Calculations with SevenNet-0, run in SevenNet, were set up to find the share of As replaced by P at which the lattice parameter a of Zn2Sn2SbAs3 (C2) reached 5.894 Å, give or take 0.009 Å. Only a fixed set of settings was available for the simulations: 0, 33.3, 66.7, 83.3 and 100 %.

The search began at 83.3 %, which gave 5.867 Å.

Too low, and with only one point the direction was unknown. A second run at 66.7 % gave 5.912 Å. The target of 5.894 Å lay between the results for 66.7 % and 83.3 %, two neighbouring settings, but neither came within the tolerance. The closer of the two was 66.7 %, at 5.912 Å. A straight line between the two results reached the target at about 73 %.